## Adjusting biaxial strain in the (11-20) plane to set the volume per atom of HfTi2CN2 (P3m1)

Calculations with PBEsol in VASP 6.6.1 were used to find the biaxial strain in the (11-20) plane that brings the volume per atom of HfTi2CN2 (P3m1) to 10.03 Å³ within 0.03 Å³. Within this data set, the setting takes the values -4.5, -3, -1.5 and 0 % only.

The initial calculation at 0 % yields 10.26 Å³. The result is too high. The side of the next step is fixed by the fact that stretching a crystal usually gives it more volume, and the run at -3 % gave 9.84 Å³. Drawing a straight line through the last two points places the target at about -1.6 %. The run at -1.5 %, the nearest available setting, gives 10.04 Å³. The result agrees with the target of 10.03 Å³ within the tolerance, so no further runs were made.